This section asks which biaxial strain in the (11-20) plane gives SiC (P6_3mc) a density of 3.17 g/cm³, within 0.01 g/cm³, and answers it with PBEsol calculations in VASP. Calculations can be done at 0, +0.8, +1.6 and +2.4 % and at no other setting.

Starting at 0 %, the result is 3.22 g/cm³. It is known that stretching a crystal usually lowers its density. With the current value too high, the search continues at +0.8 %, which yields 3.17 g/cm³. This agrees with 3.17 g/cm³ to within the tolerance, and the search is complete.